# Finding a crystal with a chosen minimum direct gap among crystals that contain silicon

Among 14 crystals that contain silicon, I looked for one with a minimum direct gap of 2.350 eV, within 0.100 eV. I calculated the minimum direct gap with PBEsol in Quantum ESPRESSO, one candidate at a time.

Earlier calculations give the formation energy for all candidates. I list them below.

| candidate | structure | formation energy (eV/atom) |
|---|---|---|
| ZrSi3Ge2N8 | Pm | -0.8334 |
| Hf3Si3N8 | P-6 | -1.2857 |
| TiSiO4 | P2/c | -2.9000 |
| SiGe2 | P-3m1 | 0.0102 |
| SiGe2SnO8 | Imm2 | -1.9232 |
| ZrSi2GeO8 | Cmm2 | -2.5766 |
| Na2CdSiO4 | C222_1 | -2.0549 |
| Si5PbN8 | Pm | -0.7471 |
| SiGe2PbO8 | Cmmm | -1.6758 |
| Li2CdSiO4 | C2/m | -2.0446 |
| Si3Ge4Sn | Pmm2 | 0.0449 |
| TiSi3C4 | Amm2 | -0.1267 |
| Si3GeO8 | Cmmm | -2.5274 |
| ZrSi2GeO8 | P3m1 | -2.5419 |

Earlier results show that, among crystals that contain silicon, a higher formation energy mostly goes with a smaller minimum direct gap. This guided which candidate I tried next.

I calculated SiGe2 first. The result was 0.666 eV. The result was below the target, so the next run was SiGe2PbO8, with its lower formation energy of -1.6758 eV/atom. It gave 0.704 eV. That is too low, so I moved to a crystal with a lower formation energy: TiSiO4, at -2.9000 eV/atom. It gave 2.770 eV. A linear estimate from the last two results points to a formation energy of about -2.6511 eV/atom. Among those left, ZrSi2GeO8 (Cmm2) with -2.5766 eV/atom comes closest, and its result was 2.441 eV. Since this result is within the tolerance, I stopped here. This is the crystal the search was for.